# Among crystals that contain calcium, a crystal with a given effective electron mass

Among 8 crystals that contain calcium, the aim is to find one with an effective electron mass of 0.6 mₑ, within 0.1 mₑ, by calculating the effective electron mass with SCAN in GPAW 26.7.0 for one candidate after another. Earlier calculations provide the band gap for every candidate, as collected in the following table.

| candidate | structure | band gap (eV) |
|---|---|---|
| CaS | rock salt | 2.82 |
| CaZn2P2 | P-3m1 | 1.10 |
| CaF2 | fluorite | 7.97 |
| CsRbCaZnBr6 | F-43m | 3.33 |
| CaTaNO2 | P4/mmm | 0.78 |
| SrCaO2 | R-3m | 3.91 |
| CaC2 | I4/mmm | 1.65 |
| Ca3ZnO4 | Pm-3m | 1.62 |

The choice is guided by earlier results for crystals that contain calcium: in these, a larger band gap mostly comes with a larger effective electron mass.

The search starts with CaS, which gives 0.4 mₑ. Next, because the value is too low, comes SrCaO2, whose band gap of 3.91 eV is larger. Its result is 0.5 mₑ. Since this is within the tolerance of the target value, this crystal is the one that was looked for, found after two runs.